The goal is a mean nearest-neighbour distance of 2.1447 Å for La2MgZrO6 (P2_1/c), within 0.0006 Å. The setting varied is the strain along [100] under uniaxial stress. Calculations use PBEsol in VASP. The available settings are limited to -0.75, 0, +0.75 and +1.5 %.

The first run is at 0 %. It gives 2.1433 Å. The value so far is too low. Since stretching a crystal usually moves its atoms apart, the next setting is taken from the side this points to. That setting is +0.75 %. It gives 2.1464 Å. The search ends without a match. The settings 0 % and +0.75 % are adjacent, and their results bracket the target of 2.1447 Å. Neither is close enough. The nearest result is 2.1433 Å, from 0 %. Interpolating linearly between them gives about +0.34 %.